Which of 12 oxygen interstitials reaches a defect formation energy of 1.748 eV, within 0.200 eV? We answer this with r2SCAN in the unnamed plane-wave code, calculating one candidate at a time. Earlier calculations give the maximum shift of a host atom of each candidate, listed below.

| candidate | crystal structure | defect | max. shift of a host atom (Å) |
|---|---|---|---|
| Ga2InP3 | I-4m2 | O interstitial, cell of 31 atoms | 0.473 |
| Pd2PtIrSi4 | Pm | O interstitial, cell of 33 atoms | 0.517 |
| AlN | wurtzite | O interstitial, cell of 49 atoms | 0.555 |
| ZrTa4C5 | C2/m | O interstitial, cell of 31 atoms | 0.351 |
| MgO | wurtzite | O interstitial, cell of 37 atoms | 0.773 |
| Zr5HfN6 | P2/m | O interstitial, cell of 25 atoms | 0.305 |
| Cd5SeS4 | R3m | O interstitial, cell of 31 atoms | 0.700 |
| Si3Ge6Sn | R3m | O interstitial, cell of 31 atoms | 0.439 |
| SnO2 | P4_2/mnm | O interstitial, cell of 25 atoms | 0.720 |
| Ti2C | Fd-3m | O interstitial, cell of 25 atoms | 0.052 |
| CuO | P4_2/mmc | O interstitial, cell of 33 atoms | 0.685 |
| Nb4WCN4 | P3m1 | O interstitial, cell of 41 atoms | 0.707 |

Among oxygen interstitials, a larger maximum shift of a host atom mostly goes with a higher defect formation energy, according to earlier results. The search uses this to pick candidates.

The O interstitial in Nb4WCN4 comes first and gives a defect formation energy of 2.399 eV.

To bring the value down, the next candidate is the O interstitial in CuO, with a smaller maximum shift of a host atom of 0.685 Å. It gives 1.782 eV.

With this result inside the tolerance, the search is complete.